ScB2 (P6/mmm): the share of Sc replaced by Y that gives a volume per atom of 10.0 Å³ within 0.1 Å³ is sought. Each run uses MACE-MPA-0 in MACE. The grid of settings is fixed at 0, 25, 50, 75 and 100 %, so every run has to use one of these.

Run 1: 25 %, result 10.5 Å³. Result too high, direction unknown. At 75 %: 11.5 Å³.

Direction reversed. Run at 0 % returns 10.0 Å³. The target is met within tolerance after three runs. No further runs.